Among 8 crystals of the CsCl type, we seek one with a maximum zone-centre phonon frequency without LO shift of 237.27 cm⁻¹, allowing a deviation of 9.00 cm⁻¹. Each candidate is calculated separately with LAK, using VASP. Earlier calculations give the mean nearest-neighbour distance of each candidate, and these values are listed in the following table.

```
candidate  mean nearest-neighbour distance (Å)
AlIr                                    2.5998
AlNi                                    2.5052
CsI                                     4.0029
CsBr                                    3.7458
InPd                                    2.8989
AlPt                                    2.6688
TaRu                                    2.7693
CsCl                                    3.5804
```

Among crystals of the CsCl type, earlier results indicate that a larger mean nearest-neighbour distance mostly goes with a lower maximum zone-centre phonon frequency without LO shift, so the search was steered by the mean nearest-neighbour distance of each candidate.

1. The first candidate is CsCl, which gives 100.99 cm⁻¹.
2. To bring the value up, the search turns to TaRu, which has a smaller mean nearest-neighbour distance of 2.7693 Å. Its result is 148.24 cm⁻¹.
3. That result is too low, so the next candidate is a crystal with a smaller mean nearest-neighbour distance: AlIr, whose mean nearest-neighbour distance is 2.5998 Å. It gives 296.95 cm⁻¹.
4. According to a linear estimate based on the last two results, a mean nearest-neighbour distance of about 2.6678 Å should meet the target. Of the remaining candidates, AlPt lies closest at 2.6688 Å, and the calculation returns 210.39 cm⁻¹.

For this search, the expected mean nearest-neighbour distance lay between 2.5998 Å and 2.6688 Å, as indicated by the results so far and by the rule used to choose candidates. Since no untried candidate has a mean nearest-neighbour distance in that window, the search was ended there. The closest value came from AlPt, at 210.39 cm⁻¹.